Our target is a minimum direct gap of 5.744 eV, with a tolerance of 0.300 eV, somewhere among 16 crystals of three elements. We calculate the candidates one by one with GLLB-SC in GPAW 26.7.0. Before these calculations, the structures had been relaxed with PBEsol.

The following table gives the known mean atomic mass of each candidate.

```
candidate	mean atomic mass (u)
AlBO3 (R-3c)	17.2
ZnPbS2 (Pmmn)	84.2
Ge5SnTe6 (Pm)	104.0
ZnCd3F8 (Cmmm)	46.2
Ga3AsP2 (Cmc2_1)	57.7
NaLi2H3 (P-3m1)	6.6
AlGa2N3 (Immm)	34.7
K4BeP2 (R-3m)	32.5
MgGeO2 (Amm2)	32.2
ScAlN2 (R3m)	25.0
In2CdSe4 (P-42m)	94.0
TaCu3Te4 (P-43m)	110.2
HfSnO3 (cubic perovskite)	69.0
CdSnF6 (R-3)	43.1
CdHgS2 (P6_3mc)	94.3
BaZn2F6 (P-3m1)	42.5
```

The search is guided by a trend seen in earlier results for crystals of three elements. Those with a higher mean atomic mass mostly have a smaller minimum direct gap.

For the first candidate, CdHgS2, the calculation gives 0.987 eV. Since the value is too low, we pick BaZn2F6, whose mean atomic mass is lower at 42.5 u. The calculation gives 7.549 eV. The linear estimate from the last two results is a mean atomic mass of about 56.7 u. We take Ga3AsP2, the nearest candidate left with 57.7 u, and obtain 1.917 eV. A straight line through the last two results puts the target at a mean atomic mass of about 47.4 u. Of the candidates left, ZnCd3F8 comes nearest (46.2 u), and it gives 5.873 eV. Its result is within the tolerance, so the search stops here with this crystal as the answer.